### Finding the share of Ti replaced by Si that gives TiO2 (P4_2/mnm) the wanted mean nearest-neighbour distance

At what share of Ti replaced by Si does the mean nearest-neighbour distance of TiO2 (P4_2/mnm) come to 1.7924 Å, within 0.0020 Å? This is settled by calculations with MACE 0.3.16 using MACE-MPA-0+D3(BJ). Calculations are available only at 0, 25, 50, 75 and 100 %, so the answer has to be drawn from these settings.

Starting at 50 %, one obtains 1.7986 Å. This value is too high, and since a single run cannot show which direction to take, a second run is made at 100 %, giving 1.7744 Å. The target lies between the results at 50 % and 100 %, so the next run is made at 75 %, in between, and gives 1.7926 Å. This lies within the tolerance, and the search ended there.